### A crystal with the wanted elastic constant C11 among crystals that contain scandium

To find which of 9 crystals that contain scandium reaches an elastic constant C11 of 97.9 GPa (within 9.0 GPa), I calculated candidates one after the other using PBE in the unnamed plane-wave code.

For each candidate, the volume per atom is known from previous calculations:

<table>
<tr><th>candidate</th><th>structure</th><th>volume per atom (Å³)</th></tr>
<tr><td>YScSn</td><td>I4/mmm</td><td>26.695</td></tr>
<tr><td>ScPb2SbO6</td><td>P4/mmm</td><td>13.784</td></tr>
<tr><td>YScAlN3</td><td>P3m1</td><td>11.548</td></tr>
<tr><td>YScInN3</td><td>P3m1</td><td>13.068</td></tr>
<tr><td>Lu3ScAl2Ga2O12</td><td>R3</td><td>10.954</td></tr>
<tr><td>ScAlIn2O6</td><td>P-6m2</td><td>12.234</td></tr>
<tr><td>YScGe</td><td>I4/mmm</td><td>23.377</td></tr>
<tr><td>YScSi</td><td>I4/mmm</td><td>22.857</td></tr>
<tr><td>YScPb</td><td>I4/mmm</td><td>27.517</td></tr>
</table>

To choose, I relied on what earlier results show for crystals that contain scandium: where the volume per atom is larger, the elastic constant C11 is mostly lower.

Starting with ScAlIn2O6, I got an elastic constant C11 of 255.7 GPa.

That is too high, so the next candidate needed a larger volume per atom: YScSi, with 22.857 Å³. It gave 119.7 GPa.

A straight line through the last two results puts the target at a volume per atom of about 24.560 Å³. Of the candidates left, YScGe comes nearest (23.377 Å³), and it gave 117.7 GPa.

Since the result was too high, I moved to a crystal with a larger volume per atom, YScSn (26.695 Å³), and got 97.3 GPa.

That puts it within the tolerance, so I stopped the search with this crystal.